**Finding a crystal with a chosen density among crystals that contain sodium**

To find which of 13 crystals that contain sodium has a density of 3.10 g/cm³ within 0.04 g/cm³, candidates are calculated one at a time with PET-MAD-S 1.6 in UPET 0.3.1.

The mean atomic mass of each candidate is already known and is listed below:

```
candidate           mean atomic mass (u)
NaCuSi (P6_3/mmc)                     38
Na2SrSiS4 (I-42m)                     36
RbNaLi2O2 (Pmn2_1)                    26
NaAlGe (P4/nmm)                       41
Na6ICl5 (Cmmm)                        37
Na4LiBr5 (I4/mmm)                     50
NaSnIBr2 (P4/mmm)                     86
KNa2SbI6 (P4/m)                       97
Na3AsSe3 (P2_13)                      54
Cs2Na2TeS (P4mm)                      79
NaLi5Br2Cl4 (C2/m)                    30
Na3V6N11 (P4bm)                       26
NaInH4 (R-3m)                         24
```

The choice is guided by a trend seen in earlier results for crystals that contain sodium: those with a higher mean atomic mass mostly show a higher density.

For the first candidate, KNa2SbI6, the result is 3.55 g/cm³. Too high, so Cs2Na2TeS is tried next, with a lower mean atomic mass of 79 u. Its result is 3.75 g/cm³. The result for Cs2Na2TeS moved away from the target, against the rule of thumb, so the mean atomic mass is not all that counts. The search continues. To bring the value down, a crystal with a lower mean atomic mass is chosen: NaAlGe, at 41 u. It gives 3.24 g/cm³. A straight line through the last two results puts the target at a mean atomic mass of about 31 u. Among the crystals left, NaLi5Br2Cl4 comes nearest, at 30 u, and gives 2.62 g/cm³. On a straight line through the two latest results, the target corresponds to a mean atomic mass near 39 u. Next is NaCuSi, the closest of those left at 38 u. It gives 3.10 g/cm³. That matches the target of 3.10 g/cm³, and the search stops with this crystal.